At which pressure does the band gap of PbSe (rock salt) come to 0.609 eV, within 0.010 eV? Calculations with r2SCAN in VASP are used to answer this. Only the following settings can be computed: 0, 1, 2 and 4 GPa.

The search begins at 2 GPa, which gives 0.551 eV. A second run at 0 GPa is needed to establish the direction, since the first value is too low. It gives 0.672 eV.

A straight line through the last two runs reaches the target at about 1.0 GPa. The nearest available setting is 1 GPa, which gives 0.611 eV. This run is within the tolerance. No further settings are tried.